Finding the strain along [001] under uniaxial stress that gives BaLiF3 (cubic perovskite) the wanted band gap

This memo records a search for the strain along [001] under uniaxial stress at which BaLiF3 (cubic perovskite) reaches a band gap of 6.47 eV, give or take 0.01 eV. All runs use PBEsol in FLEUR. The settings open to me are 0, +1, +2 and +3 %. Nothing in between can be run.

A first calculation at 0 % yields 6.62 eV.

The first run was at the end of the setting range, and its value was too high. With only one direction left, I moved to +2 %, which gave 6.47 eV. This value is acceptable, and I stopped the search.